Finding the biaxial strain in the (001) plane at which TaO2 (rutile) has the required mean nearest-neighbour distance

Calculations with r2SCAN in VASP serve to determine the biaxial strain in the (001) plane at which TaO2 (rutile) reaches a mean nearest-neighbour distance of 2.012 Å, within 0.002 Å. The accessible settings are limited to -0.5, 0, +0.5 and +1 %, and no intermediate values can be run.

The search starts at 0 %, which gives 2.001 Å. Physically, stretching a crystal usually moves its atoms apart. The value so far being too low, the next run uses +0.5 % and produces 2.009 Å. This moved toward the target without reaching it, so +1 % is tried next and gives 2.017 Å. The search ends without a match. Settings +0.5 % and +1 % are neighbours, and their results bracket the target of 2.012 Å, yet both fall outside the tolerance. Of the two, +0.5 % comes closest at 2.009 Å. Linear interpolation places the target at about +0.69 %.

The table below gives every run from this study in the order it was carried out.

```
strain (%)  mean nearest-neighbour distance (Å)
0                                         2.001
0.5                                       2.009
1                                         2.017
```